**Ionisation energy as a selection criterion for films with (11-20) faces**

An ionisation energy of 5.4 eV, within 0.1 eV, is the target of this search among 10 films with (11-20) faces. For each candidate, the ionisation energy is obtained from a separate PBEsol calculation in VASP. The band gap of each candidate, known from earlier calculations, is listed below.

| candidate | crystal structure | film | band gap (eV) |
|---|---|---|---|
| YAlO3(11-20) | P3m1 | 6.6 Å | 3.64 |
| Al2SbAs(11-20) | P3m1 | 6.3 Å | 0.52 |
| CdPb3S4(11-20) | R-3m | 4.1 Å | 1.98 |
| Al2InAs3(11-20) | P3m1 | 4.1 Å | 1.75 |
| Be3CdSeS3(11-20) | R3m | 9.0 Å | 1.66 |
| ZnSiCS(11-20) | R3m | 6.6 Å | 1.12 |
| Ge3Sn(11-20) | P3m1 | 6.2 Å, H-capped | 1.72 |
| GaIn4SbAs4(11-20) | R3m | 6.5 Å | 0.28 |
| SnPb4TeS4(11-20) | R3m | 4.2 Å | 1.40 |
| AuAsTe2(11-20) | P3m1 | 7.0 Å | 0.17 |

In earlier results for films with (11-20) faces, the ionisation energy is mostly higher when the band gap is larger. The selection of candidates is based on this.

A first calculation is made for Al2SbAs(11-20), yielding 5.1 eV. A larger band gap is sought in the next candidate because the last result lies below the target. This leads to Be3CdSeS3(11-20), with 1.66 eV, which gives 5.4 eV. The target is thereby met within the tolerance, and this crystal is taken as the one looked for.